The aim is the biaxial strain in the (001) plane at which In2Au (antifluorite) has a strain normal to the plane of -0.519 %, to within 0.100 %. Calculations use PBEsol in GPAW 26.7.0. The available settings are -1, -0.5, +0.5 and +1 %. No other setting can be run.

A first run at -1 % yields 1.085 %. It is known that a crystal that is stretched in a plane usually gets thinner across it. Because the current value is too high, the next run used -0.5 % and obtained 0.528 %.

Drawing a straight line through the last two results puts the target near +0.44 %. The run at +0.5 %, the nearest setting, gives -0.516 %. This is within the tolerance. The search is complete after three runs.